Matching a given ionisation energy among films with (001) faces

Calculations with LDA in VASP 6.6.1 are used to identify, among 12 films with (001) faces, a crystal with an ionisation energy of 5.131 eV, within 0.100 eV. Candidates are taken one at a time. Before these calculations, the structures had been relaxed with PBEsol.

The table below lists the band gap of each candidate as obtained in earlier calculations.

| candidate | crystal structure | film | band gap (eV) |
|---|---|---|---|
| Si(001) | C2/m | 11.0 Å, H-capped | 0.962 |
| SiGeO4(001) | P-42_1m | 11.2 Å | 0.888 |
| HfTiO4(001) | P2_1 | 10.1 Å | 2.561 |
| Na3AsS4(001) | I-43m | 17.5 Å | 1.487 |
| LiGaO2(001) | I4_1/amd | 6.4 Å | 1.244 |
| InS(001) | Pnnm | 7.9 Å | 1.164 |
| TaAlO4(001) | – | 10 Å, O at the surface | 2.904 |
| HfO2(001) | rutile | 11.2 Å | 3.401 |
| ZrO2(001) | P2_1/c | 5.2 Å | 3.860 |
| CdPbF4(001) | – | 8 Å, Cd at the surface | 3.529 |
| SiO2(001) | P4_12_12 | 8.8 Å | 3.526 |
| LiAlO2(001) | P4_12_12 | 7.8 Å | 3.745 |

For films with (001) faces, a larger band gap has in earlier results usually been accompanied by a higher ionisation energy. The next candidate was selected accordingly.

The search begins with Na3AsS4(001), which gives 6.096 eV. The result lies above the target, so Si(001), whose band gap is smaller at 0.962 eV, is calculated next. It yields 5.095 eV. As the result lies within the tolerance, the search ended with this crystal.